Calculations with AM05 in SIESTA 5.4.2 are used to locate the pressure at which the density of Au3Sn (P-6m2) reaches 16.086 g/cm³ to within 0.050 g/cm³. Runs are limited to 0, 2.5, 5, 7.5 and 10 GPa, and no intermediate settings are available.

The first run, at 7.5 GPa, gives 16.313 g/cm³. Physically, pressure raises the density. As the value so far is too high, the next run was made with 2.5 GPa, which yields 15.777 g/cm³.

The last two results define a straight line that meets the target at about 5.4 GPa. At 5 GPa, the nearest setting available, the value is 16.057 g/cm³. This agrees with the target of 16.086 g/cm³ within the tolerance, and the search ends after three runs.